# Finding the pressure that gives SrZrCo2O6 (P4/mmm) the wanted lattice parameter a

Question: at which pressure does SrZrCo2O6 (P4/mmm) reach a lattice parameter a of 3.614 Å, to within 0.003 Å? The answer comes from PET-MAD-S 1.6 calculations run in UPET 0.3.1. Keep in mind that results exist only at 0, 3, 6, 9 and 12 GPa.

Starting at 0 GPa, we get 3.670 Å. The value so far is too high. Since pressure usually shortens the lattice parameters, the next setting to try is 6 GPa, which gives 3.641 Å.

Drawing a straight line through the last two results puts the target near 11.6 GPa. The nearest setting we can use is 12 GPa, with a result of 3.615 Å. This lands within the tolerance around the target of 3.614 Å, so no further runs are needed.